# AlN (wurtzite): the pressure required for a specified lattice parameter a

We searched for the pressure that brought the lattice parameter a of AlN (wurtzite) to 3.1022 Å, within 0.0020 Å, using PBEsol calculations performed with Quantum ESPRESSO. The grid of settings comprised 0, 2, 4 and 8 GPa only.

At 0 GPa, the initial calculation yielded 3.1128 Å.

Because pressure usually shortens the lattice parameters, and the result up to that point was too high, 4 GPa was chosen next. It gave 3.0944 Å.

The straight line through the previous two runs crossed the target at about 2.3 GPa. At 2 GPa, the setting nearest to this, the value was 3.1034 Å.

The value was within the tolerance, and the search was complete after three runs.